Out of 9 crystals of four elements we seek one whose volume per atom is 13.859 Å³ to within 0.100 Å³, computing the volume per atom for one candidate at a time with rigid-ion Morse in LAMMPS. The mean atomic mass of each candidate is already known and is listed below.

| candidate | structure | mean atomic mass (u) |
|---|---|---|
| Ba3TiSn2O9 | P4/mmm | 56.1 |
| ZrTiCo2O6 | R3 | 35.3 |
| Ba2SrSn3O9 | P-3m1 | 57.5 |
| Mg4GeSnO8 | P3m1 | 29.8 |
| CrCuSn2O6 | R3 | 44.9 |
| ZrTiZn2O6 | C2/m | 36.6 |
| BaSr2Ge3O9 | P4/mmm | 45.0 |
| ZnCoSiO4 | Imma | 30.9 |
| ZrTiAl4O10 | Amm2 | 25.4 |

Among crystals of four elements, a higher mean atomic mass has mostly gone together with a larger volume per atom in earlier results. The search uses this as a guide.

Candidate 1 is BaSr2Ge3O9, giving 11.485 Å³.

The value is too low. We move to a higher mean atomic mass and take Ba2SrSn3O9 (57.5 u), which gives 13.851 Å³.

The result matches the target of 13.859 Å³ within the tolerance, and this crystal is the one sought. The search ends after two runs.